Searching films that contain tellurium for a target ionisation energy

We want to find, among 13 films that contain tellurium, one with an ionisation energy of 6.10 eV, give or take 0.04 eV. Candidates are calculated one after another with LDA in CP2K. Structures were not relaxed in these runs but taken from a prior relaxation with r2SCAN. The table below lists the band gap for each candidate, taken from earlier calculations.

```
candidate,crystal structure,film,band gap (eV)
KNaTe(001),Pnma,13.9 Å,1.729
CdHg2Te2Se(11-20),P3m1,9.2 Å,0.890
MgHgTe2(11-20),R3m,4.6 Å,2.049
CdPb4Te4S(11-20),R3m,4.4 Å,1.050
Cd2HgTe2S(010),Imm2,6.7 Å,0.750
MgTe(11-20),wurtzite,11.4 Å,2.488
CdHg4Te5(100),I-4m2,9.2 Å,0.792
Zn5TeS4(100),I-4m2,7.8 Å,1.381
ZnCdHgTe3(100),Imm2,6.7 Å,1.208
GaTlTe2(100),I4/mcm,8.4 Å,0.707
MgCdTe2(11-20),P3m1,9.2 Å,2.004
La2SbTe3(100),P4/nmm,8.8 Å,0.197
MgZn2Te3(11-20),P3m1,4.4 Å,2.595
```

The choice is guided by earlier results for films that contain tellurium, in which candidates with a larger band gap mostly have a higher ionisation energy.

The first candidate is GaTlTe2(100), and its ionisation energy comes out as 5.53 eV. Since the value is too low, a crystal with a larger band gap comes next. That is ZnCdHgTe3(100), at 1.208 eV, and it yields 5.22 eV. For ZnCdHgTe3(100), the result moves away from the target, which the rule of thumb did not lead us to expect. Other factors besides the band gap must play a part, so the search goes on. Since the value is too low, a crystal with a larger band gap comes next. That is MgTe(11-20), at 2.488 eV, and it yields 6.12 eV. This is the crystal in question, found after three runs.